Tuning the strain normal to the plane of FeMoB2 (Pmc2_1) through the biaxial strain in the (100) plane

We searched for the biaxial strain in the (100) plane that gave FeMoB2 (Pmc2_1) a strain normal to the plane of −1.461 %, within 0.200 %. The calculations used PBEsol in GPAW. Runs were possible only at -2, -1, +1 and +2 %.

First we tried −2 %. That gave 1.609 %.

The current value was too high. The next step followed from the fact that a crystal that is stretched in a plane usually gets thinner across it. We chose −1 %. It gave 0.776 %.

From the last two runs, a straight line gave about +1.7 %. We took +2 %, the closest available. It gave −1.456 %.

That fell within the tolerance. No further run was needed.